Among 10 point defects in crystals that contain antimony, we look for one with a change in volume per atom of -0.530 %, within 0.070 %. Each candidate is calculated in turn with SevenNet-0 in SevenNet 0.13.0. Known from earlier work, the distance to the site's neighbours of each candidate is shown below.

```
candidate    crystal structure                                                             defect  mean distance to neighbours (Å)
Na2Zn2SbAs                P4mm                                                           12.5% Li                            2.732
Zn2BiSbO6                  R-3                                          N-doped, cell of 30 atoms                            1.981
AlIn3SbAsP2                 Pm                                                           8.33% Zn                            2.530
Al4Sb3As                   R3m  S-doped, +3% biaxial strain in the (0001) plane, cell of 32 atoms                            2.426
In2SbP                    P3m1                                         Hg-doped, cell of 36 atoms                            2.722
Nb2MnCoSb2                 R3m                                         Pt-doped, cell of 24 atoms                            2.740
Ga4Sb3P                  P-43m                                                           16.7% Se                            2.610
Ga3In2SbAs4                R3m                                                             25% Cd                            2.660
NiSb3                     Im-3                                                           12.5% Fe                            2.532
CrSb2                   I4/mcm                                         Sn-doped, cell of 24 atoms                            2.909
```

Among point defects in crystals that contain antimony, a larger distance to the site's neighbours has mostly gone with a larger change in volume per atom in earlier results, and the search uses this.

1. The calculation for Pt-doped Nb2MnCoSb2, the first candidate, gives 1.967 %.
2. The result is above the target. We turn to S-doped Al4Sb3As, whose distance to the site's neighbours is smaller at 2.426 Å, and obtain -1.812 %.
3. A straight line through the last two results puts the target at a distance to the site's neighbours of about 2.533 Å. Of the remaining candidates, NiSb3 with 12.5% Fe comes nearest, with 2.532 Å, and it gives -0.538 %.

Its value matches the target of -0.530 % within the tolerance, so this is the crystal the search looked for.